# Determination of the biaxial strain in the (110) plane that yields a prescribed volume per atom in Mg2Si (antifluorite)

At which biaxial strain in the (110) plane does the volume per atom of Mg2Si (antifluorite) come to 21.238 Å³, within 0.030 Å³? This is determined below with PBEsol in VASP 6.6.1. The settings considered here are restricted to -1, -0.5, 0, +0.5 and +1 %.

Starting at 0 %, the calculation gives 21.084 Å³. It is known that stretching a crystal usually gives it more volume. With the current value too low, the calculation was therefore repeated at +1 %, which yielded 21.417 Å³. From a straight line through the two most recent results, the target is expected at about +0.46 %. The run is made at +0.5 %, the nearest available setting, and gives 21.250 Å³. With this value, the target of 21.238 Å³ is met within the tolerance, so the search was ended after three runs.